The thickness of a film with (110) faces at which GaP (zinc blende) reaches a target minimum direct gap

Which thickness of a film with (110) faces yields a minimum direct gap of 1.983 eV (within 0.010 eV) for GaP (zinc blende)? We answer with rSCAN calculations in GPAW. All structures were relaxed with PBEsol before these calculations. The set of possible settings consists of 5.8, 9.6, 13.5 and 17.3 Å and nothing in between.

We start at 9.6 Å and obtain 1.916 eV. The value is too low. A single run cannot show the direction, so a second run at 5.8 Å follows and gives 1.051 eV. Since the step went the wrong way, we go to 17.3 Å on the other side and get 2.014 eV. Between 9.6 Å and 17.3 Å the value crosses the target, so we pick 13.5 Å. The result is 1.990 eV. We accept this result, since it falls within the tolerance around the target 1.983 eV. The search ends after four runs.